The question here is at which strain along [1-100] under uniaxial stress the minimum direct gap of AlN (wurtzite) reaches 5.569 eV, within 0.006 eV. We answer it with calculations using G0W0@PBE in ABINIT. The atomic positions and cell shapes were taken from a prior relaxation with PBEsol. Keep in mind that runs exist for -0.5, 0, +0.5 and +1 % only.

A first calculation at 0 % yields 5.651 eV.

Too high. Since one point says nothing about the direction, we make a second run at +1 %, which gives 5.568 eV.

Since this is within the tolerance, the search is complete.